We have 14 crystals that contain zinc and want one whose minimum direct gap is 1.007 eV, give or take 0.090 eV. The minimum direct gap is calculated with WC in Quantum ESPRESSO 7.5, one candidate at a time. Before these calculations, we relaxed all structures with r2SCAN. For guidance we have the mean atomic mass of all candidates, as follows:

| candidate | structure | mean atomic mass (u) |
|---|---|---|
| ZnS | P6_3mc | 48.7 |
| ZnWO4 | P2/c | 52.2 |
| Zn5Te4Se | I-4m2 | 91.6 |
| ZnO | P6_3mc | 40.7 |
| MgZn5O6 | C222 | 37.3 |
| Zn2Al3InO8 | R-3m | 32.5 |
| ZnGeO3 | R-3 | 37.2 |
| ZnTe | P6_3mc | 96.5 |
| ZnCdTe2 | P3m1 | 108.2 |
| Zn2Cd2SeS3 | R3m | 66.3 |
| Zn2BeSeS2 | P3m1 | 47.1 |
| Zn4CdS5 | R3m | 53.4 |
| ZnSe | wurtzite | 72.2 |
| Sc3Zn2AlO8 | R-3m | 30.0 |

For crystals that contain zinc, past results suggest that a smaller minimum direct gap usually comes with a higher mean atomic mass. We pick candidates with that in mind.

First up is ZnGeO3, with a minimum direct gap of 2.577 eV. The value is too high, so we went for ZnSe, which has a higher mean atomic mass of 72.2 u. It gives 1.155 eV. That is too high, so we moved to a crystal with a higher mean atomic mass: Zn5Te4Se, at 91.6 u. It gives 0.996 eV. This crystal meets the target of 1.007 eV, which completes the search.